**Biaxial strain in the (001) plane as a control on the strain normal to the plane of ZrSi2O6 (C222)**

Goal: a strain normal to the plane of 3.231 % for ZrSi2O6 (C222), within 0.300 %, by choice of biaxial strain in the (001) plane. The runs are done with PBEsol in Quantum ESPRESSO. The calculations can be set up for the following settings and no others: -2.4, -1.2, +1.2 and +2.4 %.

The first run, at +2.4 %, gives −3.179 %. It is known that a crystal that is stretched in a plane usually gets thinner across it. The value so far is too low, so the next run uses −1.2 %, with a result of 1.537 %.

The linear estimate from the last two runs is about −2.5 %. We use the closest setting, −2.4 %, and get 3.042 %. The deviation from the target of 3.231 % is within the tolerance, so no further runs are needed.